On the choice of biaxial strain in the (001) plane for a given net spin moment per atom of Fe5Co3Pt2 (P4/mmm)

This search seeks the biaxial strain in the (001) plane for which Fe5Co3Pt2 (P4/mmm) has a net spin moment per atom of 1.90 μB, with a tolerance of 0.01 μB. Each run is a PBEsol calculation performed in GPAW. Calculations are available only at the following settings: -3, -2, -1 and 0 %.

A first calculation is made at 0 % and returns 1.99 μB.
The first run used the extreme setting, and the value it gave is too high. Only settings on one side of the range remain, so -2 % is tried next. It gives 1.93 μB.
Drawing a straight line through the two most recent points, one expects the target at roughly -3.0 %. The run at -3 %, the nearest available setting, gives 1.90 μB.
The result lies within the tolerance, so the search is concluded.

The complete set of runs, arranged in the order in which they were made, is given in the table below.

| strain (%) | net moment per atom (μB) |
|---|---|
| 0 | 1.99 |
| -2 | 1.93 |
| -3 | 1.90 |